### Screening crystals that contain chlorine for a prescribed effective electron mass

We search 16 crystals that contain chlorine for an effective electron mass of 0.65 mₑ, allowing a tolerance of 0.03 mₑ. Each candidate is treated individually with tblite at the GFN1-xTB level. Previously calculated values of the band gap are available for all candidates and are reported in the table that follows.

```
candidate,structure,band gap (eV)
ZnAg6Cl8,Fm-3m,2.064
Ag3AuCl4,P-43m,1.893
Cu3BrCl2,Immm,1.233
Cu4Br3Cl,Pm-3m,1.283
Ag5Cl4F,I4/mmm,1.500
Cu6BrCl5,P31m,1.849
Cu2BrCl,P3m1,1.825
Cu5AuCl6,R3,0.978
Cu3AgCl4,P-43m,1.728
Ag5AuCl6,R3,2.080
LiAg3Br2Cl2,P4mm,1.524
Ag2ICl,R-3m,1.503
MgAg6Cl8,Fm-3m,1.983
LiAg3Cl4,P-43m,3.057
CuAgCl2,P3m1,1.690
Ag4Br3Cl,Pm-3m,1.654
```

Within crystals that contain chlorine, a larger band gap has mostly been found together with a larger effective electron mass in previous results, and this observation informs which candidate is examined next.

We begin with CuAgCl2, for which the effective electron mass comes out as 0.69 mₑ. With the result too high, Ag4Br3Cl is selected for its smaller band gap (1.654 eV). Its calculated value is 0.65 mₑ. Its result meets the target of 0.65 mₑ, so this is the crystal that was looked for.